For GaInN2 (P-4m2), we look for the biaxial strain in the (110) plane giving a mean nearest-neighbour distance of 2.0037 Å, accepting results within 0.0010 Å. The calculations use PBEsol in VASP 6.6.1. The permitted settings are fixed at -2, -1, 0, +1 and +2 %, and no other values can be requested.

At +1 %, the initial run yields 2.0193 Å. Because stretching a crystal usually moves its atoms apart and the current value is too high, the workflow selects -1 % as the next setting. It returns 2.0090 Å. A straight line through the last two runs reaches the target at about -2.0 %. The nearest available setting is -2 %, which gives 2.0039 Å. That is within the tolerance of the target value, and no further runs are needed.